## Searching among crystals of space group Fm-3m for a target effective hole mass

Using PBEsol in GPAW, we calculate the effective hole mass of 14 crystals of space group Fm-3m one by one until a value of 1.31 mₑ, within 0.04 mₑ, is found. The band gap of each candidate is known from earlier calculations and is listed in the following table.

```
candidate,band gap (eV)
Li2AgSbBr6,0.536
Rb2LuAgI6,1.991
Cs2AgSbBr6,0.625
KNa2BiF6,3.295
K2ScTlBr6,2.670
SnAsO3,0.482
MgZnTl2H6,0.645
Na2AgSbBr6,0.552
Cs2AgBiBr6,1.068
LaTaSn2O6,1.171
NiWPb2O6,0.996
K2AgSbBr6,0.582
Ca6HfO8,4.103
Rb2AgSbBr6,0.599
```

In crystals of space group Fm-3m, as earlier results show, those with a larger band gap mostly also have a larger effective hole mass. The search is directed accordingly.

The search begins with NiWPb2O6. Its effective hole mass is 0.72 mₑ.

The result lies below the target. Moving to a larger band gap, we calculate K2ScTlBr6 (band gap 2.670 eV) and find 0.58 mₑ.

Contrary to the rule of thumb, K2ScTlBr6 takes the result further from the target. The band gap evidently does not decide alone, and we continue. Since the result is too low, the next candidate should have a larger band gap. We choose Ca6HfO8, with 4.103 eV, and obtain 1.31 mₑ.

The search thus ends with this crystal, which meets the target within the tolerance.